# Dependence of the density of NbSeS (P-6m2) on biaxial strain in the (0001) plane

This search addresses the biaxial strain in the (0001) plane at which NbSeS (P-6m2) attains a density of 5.773 g/cm³ (tolerance 0.010 g/cm³), using GPAW 26.7.0 at the PBE+D3(BJ) level. The search was confined to the discrete settings -1.5, -0.75, 0, +0.75 and +1.5 %.

At 0 %, a value of 5.842 g/cm³ is obtained.

The value obtained so far was too high. Since stretching a crystal usually lowers its density, the search was moved to +0.75 %, where 5.774 g/cm³ was obtained. The result falls within the tolerance, and the search was terminated at this point.